Finding the strain along [001] under uniaxial stress that gives ZrMo2O8 (C2/m) a target uniaxial stress

Goal: a uniaxial stress of -0.237 GPa for ZrMo2O8 (C2/m), within 0.030 GPa, by varying the strain along [001] under uniaxial stress. All runs use PET-MAD-S 1.6+D3(BJ) in UPET. Runs are possible only at -1.6, -0.8, +0.8 and +1.6 %.

At +0.8 %, the first calculation gives 0.150 GPa.

The current value is too high. Since more stretching needs more tensile stress, the next run uses -1.6 %, which gives -0.299 GPa.

Next run at -0.8 %, between -1.6 % and +0.8 %, which bracket the target. It gives -0.130 GPa.

The target -0.237 GPa lies between the results for the neighbouring settings -1.6 % and -0.8 %, but neither is within the tolerance. The closest is -1.6 %, with -0.299 GPa. A straight line between the two results reaches the target at about -1.31 %.